In this example, the question is which of 12 crystals with the Heusler structure that contain tin has a minimum optical phonon frequency of 92.5 cm⁻¹, within 6.0 cm⁻¹. We calculate the minimum optical phonon frequency for one candidate at a time, using PET-OMat-S in UPET 0.3.1. The table below collects the mean nearest-neighbour distance for all candidates, known from earlier calculations.

| candidate | mean nearest-neighbour distance (Å) |
|---|---|
| TiFe2Sn | 2.6171 |
| Mn2CrSn | 2.6266 |
| MnPt2Sn | 2.7919 |
| Li2CdSn | 2.9125 |
| InNi2Sn | 2.7364 |
| NiAg2Sn | 2.8237 |
| Co2AgSn | 2.6599 |
| Mn2FeSn | 2.6638 |
| CuAu2Sn | 2.8730 |
| Ni2AgSn | 2.6733 |
| InAuSn2 | 3.1856 |
| ScPt2Sn | 2.8657 |

For crystals with the Heusler structure that contain tin, earlier results show a common pattern: when the mean nearest-neighbour distance is larger, the minimum optical phonon frequency is mostly lower. Let's use that to pick candidates. First on the list is ScPt2Sn, which gives a minimum optical phonon frequency of 14.6 cm⁻¹. This is too low, so a crystal with a smaller mean nearest-neighbour distance is taken next: Co2AgSn, with 2.6599 Å. It gives 153.6 cm⁻¹. From the last two results, a linear estimate points to a mean nearest-neighbour distance of roughly 2.7504 Å. We try InNi2Sn, whose mean nearest-neighbour distance of 2.7364 Å is nearest, and obtain 91.0 cm⁻¹. That value is close enough to the target of 92.5 cm⁻¹, and this crystal is the one the search was after. It took three runs.